Which of 12 crystals that contain mercury has a mean nearest-neighbour distance of 2.5407 Å, within 0.0200 Å? To answer this, the mean nearest-neighbour distance is calculated candidate by candidate at the SevenNet-l3i5 level using SevenNet.

The mean atomic mass, already known for every candidate, is listed below.

```
candidate          mean atomic mass (u)
HgCdSe2 (R3m)                    117.74
Rb3KHg2O4 (Amm2)                  76.07
Hg5TeSe2S2 (Imm2)                135.26
Zn2HgO3 (Cm)                      63.22
HgSiSnO (R3m)                     90.85
Zn2HgTe2Se (P3m1)                110.92
SrHg2Si2 (Imm2)                  108.99
BaHgS2 (R-3m)                    100.51
HgPbSeS (R3m)                    129.71
Cd5HgSe3S3 (P3m1)                 91.31
HgTe (P3_121)                    164.09
Ta6HgSn (Pm-3)                   175.62
```

Among crystals that contain mercury, previous calculations show that a higher mean atomic mass generally accompanies a larger mean nearest-neighbour distance. The selection is informed by this correlation. The first candidate, SrHg2Si2, gives a mean nearest-neighbour distance of 2.6765 Å. As this exceeds the target, a crystal with a lower mean atomic mass is chosen next: HgSiSnO, with 90.85 u, which gives 2.2621 Å. Joining the two most recent results with a straight line indicates a mean atomic mass of roughly 103.05 u. BaHgS2, at 100.51 u, is the closest remaining choice and returns 2.5486 Å. This crystal therefore meets the criterion of 2.5407 Å, and the search concludes after three runs.